## Control of the biaxial strain in the (0001) plane to set the mean nearest-neighbour distance of Si5GeN8 (R-3m)

For Si5GeN8 (R-3m), the biaxial strain in the (0001) plane required for a mean nearest-neighbour distance of 1.847 Å within 0.001 Å is located by successive PBE runs in VASP. Calculations are available only at the following settings: 0, +0.8, +1.6 and +2.4 %.

At 0 %, the initial calculation yields 1.828 Å.

The current value is too low. Since stretching a crystal usually moves its atoms apart, the next run uses +1.6 % and gives 1.847 Å.

This meets the target of 1.847 Å within tolerance, and the search stops.